**Matching a target formation energy within a set of crystals of four elements**

This page tracks a search through 12 crystals of four elements for a formation energy of −0.48 eV/atom within 0.08 eV/atom, with each candidate calculated separately in SIESTA at the PBEsol level.

We start from the volume per atom of each candidate, which earlier calculations provide, as shown in the following table.

| candidate | structure | volume per atom (Å³) |
|---|---|---|
| Sr3Mn2Br2O5 | I4/mmm | 16.350 |
| GaIn3Sb3N | Amm2 | 28.036 |
| Ti2NbVSi4 | Pmm2 | 14.243 |
| Mg2GaIn3O8 | R-3m | 12.512 |
| Li4InAg3S4 | P-43m | 18.983 |
| HfTiV2Si4 | Pm | 14.400 |
| Sc2Co2SiSn | Fmm2 | 15.696 |
| VW2MoO10 | Cm | 12.809 |
| RbKW2O6 | Fm-3m | 12.249 |
| BaNa4S2Br2 | P4/mmm | 31.121 |
| Ga3In3As5P | P1 | 25.364 |
| MgAg2SnSe4 | C2/m | 21.420 |

The choice is guided by a pattern seen in earlier results for crystals of four elements: a larger volume per atom mostly comes with a higher formation energy.

1. For RbKW2O6, the first candidate, the calculation yields −2.38 eV/atom.
2. Because the result is too low, we choose Ga3In3As5P next, whose volume per atom of 25.364 Å³ is larger. Its value is −0.26 eV/atom.
3. The target lies below this value. The next crystal should have a smaller volume per atom, and MgAg2SnSe4, at 21.420 Å³, is chosen. Its result is −0.44 eV/atom.

That matches the target of −0.48 eV/atom closely enough, and this crystal is the one the search was after.